**Density screening of crystals of space group Fm-3m against a target value**

This section searches 14 crystals of space group Fm-3m for one with a density of 2.0 g/cm³ within 0.3 g/cm³. Each candidate's density is calculated in turn with PBE, using VASP.

Each candidate's mean atomic mass is known beforehand and is given in the table below.

\begin{tabular}{lr}
\hline
candidate & mean atomic mass (u) \\
\hline
Ca7CuF16 & 27.00 \\
Be3Mo & 30.75 \\
TiIn2H6 & 31.51 \\
Si & 28.09 \\
Si3Br & 41.04 \\
Nb3C & 72.68 \\
Ca2SiSe6 & 64.67 \\
Mg7Cl & 25.70 \\
Na3Al & 23.99 \\
YGe6 & 74.96 \\
Li7Sb & 21.29 \\
W3Si & 144.90 \\
RuSi3 & 46.33 \\
Al3W & 66.20 \\
\hline
\end{tabular}

Earlier results for crystals of space group Fm-3m show that those with a higher mean atomic mass mostly have a higher density, and this guides the choice of candidates.

The first candidate is YGe6, whose density comes out at 5.8 g/cm³. This is too high, so a crystal with a lower mean atomic mass comes next: Si3Br, whose mean atomic mass is 41.04 u. It gives 3.9 g/cm³. Since the result is above the target, Mg7Cl is chosen next for its lower mean atomic mass of 25.70 u. Its result is 1.8 g/cm³. This meets the target of 2.0 g/cm³ to within tolerance, and the search among the crystals ends.